Our question concerns SrCu4As2 (R-3m): for which share of As replaced by S is its lattice parameter a equal to 4.1307 Å, within a tolerance of 0.0010 Å? We answer it by calculation, using the unnamed plane-wave code with r2SCAN. The available settings are limited to 0, 7.14, 12.5 and 25 %, and the answer must be sought among these.

A first calculation is made at 7.14 %. The result is 4.1456 Å. We are above the target, and from one result we cannot yet tell the direction. We therefore calculate at 25 % as well, with the result 4.1307 Å. The result meets the target of 4.1307 Å within the tolerance, and no further runs are needed.